Strain along [110] under uniaxial stress needed for a given Drude plasma energy in AlNi (CsCl type)

We search for the strain along [110] under uniaxial stress that brings the Drude plasma energy of AlNi (CsCl type) to 7.310 eV. The tolerance is 0.004 eV. All runs use PBEsol in VASP 6.6.1. The settings available for runs are -2.4, -1.6, -0.8 and 0 %, and no others.

We start at 0 %. The result is 7.226 eV.

The first run at an extreme setting gave a value that was too low. This leaves settings on one side only. We therefore try -0.8 %. The result is 7.288 eV.

The last step went the right way but not far enough. The next run goes further, to -1.6 %. It gives 7.293 eV.

Not far enough yet. Continuing in the same direction to -2.4 % gives 7.308 eV.

This is within the tolerance of the target, 7.310 eV. The search ends here, after four runs.